# Finding the biaxial strain in the (11-20) plane that gives Al3P2N (P3m1) a chosen mean nearest-neighbour distance

For Al3P2N (P3m1), we want the biaxial strain in the (11-20) plane that gives a mean nearest-neighbour distance of 2.1182 Å within 0.0010 Å. Calculations with PBEsol in VASP settle this. Only the settings -1.6, -0.8, 0, +0.8 and +1.6 % are available for runs.

Our first run is at 0 %. It yields 2.1309 Å. The value so far is too high. Since stretching a crystal usually moves its atoms apart, the next run uses −1.6 %, which gives 2.1075 Å. A linear estimate from the last two runs puts the target near −0.87 %. We run at −0.8 %, the closest setting available, and get 2.1187 Å. This meets the target of 2.1182 Å within the tolerance, so no further runs are needed. In total the search took three runs.